Volume per atom of K2MgH4 (I4/mmm) as a function of biaxial strain in the (001) plane

We want the biaxial strain in the (001) plane at which K2MgH4 (I4/mmm) has a volume per atom of 15.27 Å³, to within 0.02 Å³. The runs below use PET-MAD-S 1.6 in UPET. Only the settings -0.5, 0, +0.5 and +1 % can be used here, so any value in between has to be judged from these runs.

We start at +0.5 %. This gives 15.53 Å³. The current value is too high, and stretching a crystal usually gives it more volume. This points to 0 % as the next setting. The run gives 15.41 Å³. Fitting a straight line to the last two runs gives about −0.58 %. The nearest available setting, −0.5 %, yields 15.28 Å³. This is acceptably close to the target of 15.27 Å³, so the search is complete.